To find a crystal with a mean nearest-neighbour distance of 2.925 Å within 0.040 Å among 12 crystals of four elements, candidates are calculated one after another with LDA in CP2K 2026.2. The table gives the known mean atomic mass of every candidate.

| candidate | structure | mean atomic mass (u) |
|---|---|---|
| GeBi2Te2Se2 | R-3m | 129.1 |
| GaInCu2O4 | R-3m | 47.0 |
| ScAl2InO6 | P-3m1 | 31.0 |
| AlInSbN | Cm | 69.4 |
| Al2Ga5As5P2 | R3m | 59.9 |
| GaIn5Sb3As3 | Cm | 102.8 |
| NiCu2Ag3Bi2 | R3m | 115.9 |
| MgHgTeSe | P4/mmm | 107.9 |
| Na2ZnSnO4 | C2/m | 36.8 |
| YSc2Al2N5 | R-3m | 30.3 |
| Al2GaSb2N | Cm | 63.5 |
| Ga2GeBi2Te7 | P-3m1 | 126.9 |

Among crystals of four elements, a higher mean atomic mass mostly goes with a larger mean nearest-neighbour distance, according to earlier results. The search uses this trend to pick the next candidate.

Na2ZnSnO4 comes first and gives 2.127 Å. Since the result falls short of the target, the next choice is NiCu2Ag3Bi2, whose mean atomic mass of 115.9 u is higher. It yields 2.695 Å. With the result below the target, the search moves to a higher mean atomic mass and takes GeBi2Te2Se2 (129.1 u), which gives 2.889 Å. This is the crystal that matches 2.925 Å, found after three runs.